The task is to find, among 9 crystals of space group R-3m that contain bromine, one with a maximum zone-centre phonon frequency without LO shift of 251.95 cm⁻¹, within 9.00 cm⁻¹. Candidates are calculated one by one with PBE in VASP.

For each candidate, the volume per atom is known from earlier calculations. The table shows these values.

| candidate | volume per atom (Å³) |
|---|---|
| K2BrCl | 35.04 |
| CsKBr2 | 43.80 |
| Sr2BrN | 25.09 |
| Li2BrCl | 18.96 |
| Na2BrCl | 25.10 |
| Cs2Rb2PBr | 51.56 |
| Ag2BrCl | 23.44 |
| Li4BrCl3 | 17.99 |
| Cs2BrF | 38.11 |

We rely on a trend seen in crystals of space group R-3m that contain bromine. There, the maximum zone-centre phonon frequency without LO shift is mostly lower when the volume per atom is larger. The trend applies only to crystals of space group R-3m that contain bromine. The first candidate is K2BrCl. Its maximum zone-centre phonon frequency without LO shift comes out at 141.19 cm⁻¹. Below target. We move to a smaller volume per atom and calculate Ag2BrCl, at 23.44 Å³. This gives 149.17 cm⁻¹. Since the result is too low, the next choice is Li4BrCl3, with a smaller volume per atom of 17.99 Å³. The calculation gives 379.30 cm⁻¹. By a linear estimate, the target corresponds to a volume per atom of about 21.01 Å³. Among those left, Li2BrCl (18.96 Å³) is closest. The calculation gives 368.54 cm⁻¹. The range from 18.96 Å³ to 23.44 Å³ is where the wanted volume per atom should lie. That range follows from the results so far and the rule that guided the search. It contains no untried candidate. The closest result was 149.17 cm⁻¹, for Ag2BrCl. The search ends here without a match.